**Matching a target volume per atom within a set of crystals that contain tantalum**

This search asks which of 15 crystals that contain tantalum reaches a volume per atom of 23.412 Å³, within 0.600 Å³. The volume per atom is computed for a single candidate at each step, with PBE in the unnamed plane-wave code. We already have the mean atomic mass for all candidates, as listed below.

| candidate | mean atomic mass (u) |
|---|---|
| Ta2NbO2 (P4/mmm) | 97.36 |
| TaN (WC type) | 97.48 |
| LaTa2 (cubic Laves) | 166.94 |
| LiTa3 (Cu3Au type) | 137.45 |
| Ta2N (Pnnm) | 125.30 |
| Ta3F (P6_3/mmc) | 140.46 |
| LiTaBe2N3 (P4/mmm) | 35.42 |
| NaTa3O2 (P4/mmm) | 99.64 |
| ZrTa3Nb (Pm-3m) | 145.40 |
| Cs2Ta (cubic Laves) | 148.92 |
| Ta2Si2O (R-3m) | 86.81 |
| TaN (P-6m2) | 97.48 |
| TaSi3 (I4/mmm) | 66.30 |
| Ta5C (P4/mmm) | 152.79 |
| GdTaO2 (P4/mmm) | 92.55 |

In earlier results for crystals that contain tantalum, mean atomic mass and volume per atom mostly rise together: a higher mean atomic mass tends to mean a larger volume per atom. We start with Ta2N, whose volume per atom comes out as 13.447 Å³. We need to go up, so we try a higher mean atomic mass: LaTa2 at 166.94 u, which gives 23.235 Å³. This crystal is the one we were looking for, and the search stops here.